I used rVV10 in the unnamed plane-wave code to find which of 12 crystals that contain chlorine reaches a density of 3.5 g/cm³. The tolerance was 0.1 g/cm³, and each run covered one candidate.

This table lists the known mean atomic mass of every candidate.

| candidate | mean atomic mass (u) |
|---|---|
| ZnIn2P2Cl2 (R3m) | 61 |
| CdH14C14N2Cl2O (P-1) | 12 |
| ZrPbCl6 (Pmma) | 64 |
| AlAuCl4 (R-3m) | 61 |
| NiCl2 (R-3m) | 43 |
| MnNiBr2Cl2 (C2/m) | 57 |
| VClO (Pmmn) | 34 |
| PdH12C12N2Cl4 (P-1) | 14 |
| GeH9C3Cl (P2_1/m) | 11 |
| H5C9SClO (P-1) | 12 |
| ZnPb2Cl6 (I4/mmm) | 77 |
| H15C7N2ClO4 (P1) | 8 |

The choice was guided by earlier results for crystals that contain chlorine. In those, a higher mean atomic mass mostly came with a higher density. CdH14C14N2Cl2O came first. Its density is 1.8 g/cm³. That is too low. So the next candidate has a higher mean atomic mass: NiCl2, at 43 u. It gives 3.6 g/cm³. This is the one. The search among the crystals stops here.